### Selecting the pressure for a given lattice parameter c in GeO2 (rutile)

At which pressure does the lattice parameter c of GeO2 (rutile) come to 2.867 Å, within a tolerance of 0.001 Å? Calculations with PET-OMAD-S, carried out in UPET 0.3.1, are used to answer this. Runs were possible at 0, 4, 8 and 12 GPa only, and the discussion below is confined to these settings.

As a starting point, the calculation at 0 GPa gives 2.884 Å. At 4 GPa, the calculation gives 2.876 Å. This setting was selected because the preceding value was too high and because pressure usually shortens the lattice parameters. The straight line defined by the last two results crosses the target at roughly 8.5 GPa. The run at 8 GPa, the nearest setting, gives 2.867 Å. The result agrees with the target of 2.867 Å to within the tolerance, so no further runs are required.